The question is at which strain along [001] under uniaxial stress the volume per atom of AlBAs2 (I2_12_12_1) reaches 17.782 Å³, within 0.020 Å³. I answer it with r2SCAN calculations in VASP. The available runs cover -3, -2, -1 and 0 %, with nothing in between.

My first run is at 0 %. It gives 17.975 Å³.

The value so far is too high. Since stretching a crystal usually gives it more volume, I move to -2 %, which gives 17.812 Å³.

That is the right direction, but not yet far enough. At -3 %, further on, I get 17.734 Å³.

Although 17.782 Å³ falls between the results for the neighbouring settings -3 % and -2 %, neither of them comes within the tolerance, so the search ends without a match. Of the two, -2 % comes closest with 17.812 Å³, and interpolating linearly between them puts the target near -2.4 %.